Finding which of the 8 crystals with the zinc-blende structure has a lattice thermal conductivity at 300 K of 489.94 W/(m K), within 4.00 W/(m K), meant calculating the candidates one after the other, which I did with PET-MAD-S 1.6+D3(BJ) in UPET. Earlier calculations give the transverse speed of sound for every candidate, and I have collected these in the following table.

```
candidate  transverse speed of sound (km/s)
CdSe                                    1.6
SiC                                     7.3
AlP                                     4.5
AlAs                                    3.3
CdTe                                    1.4
AlSb                                    2.5
InP                                     2.5
ZnO                                     2.6
```

For crystals with the zinc-blende structure, earlier results show the transverse speed of sound and lattice thermal conductivity at 300 K mostly rise together: where the transverse speed of sound is higher, the lattice thermal conductivity at 300 K is mostly higher as well. That guided the choice.

To begin with I took InP, which gave 70.53 W/(m K). That is too low, so next I took a crystal with a higher transverse speed of sound: SiC, whose transverse speed of sound is 7.3 km/s. It gave 490.75 W/(m K). This time the result was 490.75 W/(m K) for SiC, close enough to 489.94 W/(m K), and two runs had been enough.